For PtSe2 (CdI2 type), the biaxial strain in the (0001) plane is sought at which the Fermi velocity comes to 4.008 ×10⁵ m/s, with a tolerance of 0.030 ×10⁵ m/s. Each run is an r2SCAN+D3(BJ) calculation in VASP. Calculations are available only at 0, +0.75, +1.5 and +2.25 %.

At 0 %, the starting point, the value is 3.409 ×10⁵ m/s. A value that is too low at the extreme setting of the range leaves only one direction open. The search continued with +1.5 % and obtained 3.836 ×10⁵ m/s.

A straight line through the previous two results crosses the target at about +2.10 %. Taking the nearest available setting, +2.25 %, yields 3.994 ×10⁵ m/s. This lies within the tolerance, and the search ends after three runs.